## Which of the films that contain sulfur has the ionisation energy we want?

Our task is to find, among 11 films that contain sulfur, a crystal whose ionisation energy is 4.8 eV, within 0.1 eV. We use LDA in SIESTA 5.4.2 and calculate one candidate after another. The crystal structures themselves come from an earlier relaxation with r2SCAN, a separate method. The table below lists the band gap for each candidate, taken from earlier calculations.

```
candidate             crystal structure    film  band gap (eV)
CsAg3S2(100)                       C2/m   7.3 Å          0.944
GeSnSeS(11-20)                      R3m   6.0 Å          0.915
Zn2CdHg3Se3S3(10-10)               P31m   6.2 Å          1.913
Ag2SO4(010)                        Fddd   5.7 Å          1.392
SnPb4S5(010)                       Immm  11.6 Å          1.110
Pb2TeS(11-20)                      R-3m   4.4 Å          1.410
Zr2HfS6(11-20)                    P-3m1   7.0 Å          1.009
Ga2SeS(100)                      Pmn2_1   9.3 Å          1.092
MgZn4S5(100)                       Imm2   5.7 Å          2.772
MgPb3S4(10-10)                     R-3m   5.8 Å          0.263
Cd5Se2S3(100)                     I-4m2   4.2 Å          2.050
```

Here is a helpful pattern from earlier results: among films that contain sulfur, the band gap and the ionisation energy mostly rise together. So we let the band gap guide our choice.

We begin with Zr2HfS6(11-20), and the result is 5.9 eV. Too high. So we look for a smaller band gap and choose MgPb3S4(10-10), at 0.263 eV. Its result is 4.9 eV. That is the crystal we wanted. The search ends here.